This search determines the share of Cs replaced by K that gives CsF (rock salt) a mean nearest-neighbour distance of 2.861 Å within 0.020 Å. Each run is an r2SCAN calculation in VASP 6.6.1. The available settings are limited to 0, 12.5, 50, 75 and 100 %.

Starting at 12.5 %, the result is 2.925 Å.

A second run at 50 % is needed to establish the direction, since the first value is too high. It gives 2.867 Å.

The value falls inside the tolerance, which ends the search.